**Screening of indium-doped crystals that contain tin for a target substitution energy**

Among 12 indium-doped crystals that contain tin, a crystal with a substitution energy of 0.903 eV, within 0.080 eV, is sought. Candidates are calculated one after the other with r2SCAN in VASP.

Values of distance to the site's neighbours from earlier calculations are given below for each candidate.

```
candidate  crystal structure                             defect  mean distance to neighbours (Å)
BeAg2SnS4                I-4         In-doped, cell of 32 atoms                             2.46
Si3Sn2C                 P3m1         In-doped, cell of 24 atoms                             2.65
Cu2AgSn                P-6m2         In-doped, cell of 32 atoms                             2.70
Ge4SnC                  P3m1         In-doped, cell of 24 atoms                             2.58
Hf2SnC              P6_3/mmc         In-doped, cell of 32 atoms                             3.20
PtSnSe4                 Imma         In-doped, cell of 24 atoms                             2.76
SiGeSn2O8               Cmmm         In-doped, cell of 48 atoms                             2.13
SnSeS                 I4_1md         In-doped, cell of 24 atoms                             2.70
ZnSnSb2                I-42d         In-doped, cell of 32 atoms                             2.82
SnO2                       –  In-doped, sheet, cell of 36 atoms                             2.16
SnGeSiC               P6_3mc         In-doped, cell of 32 atoms                             2.53
NbSnS2              P6_3/mmc         In-doped, cell of 32 atoms                             2.82
```

Among indium-doped crystals that contain tin, a larger distance to the site's neighbours has mostly been found together with a lower substitution energy in earlier results. The choice of the next candidate is guided by this.

A first calculation was made for In-doped Cu2AgSn, giving -0.112 eV.

The value is too low. The search moves to a smaller distance to the site's neighbours. For In-doped BeAg2SnS4, with 2.46 Å, the result is 0.164 eV.

To bring the result up, a candidate with a smaller distance to the site's neighbours is needed. The next calculation is for In-doped SnO2, with a distance to the site's neighbours of 2.16 Å, and gives 2.365 eV.

The search has been concluded without a match. On the basis of the results obtained so far and the rule used to guide the search, the wanted crystal is expected to have a distance to the site's neighbours between 2.16 Å and 2.46 Å, but none of the untried candidates falls in that range. The closest result, 0.164 eV, was obtained for In-doped BeAg2SnS4.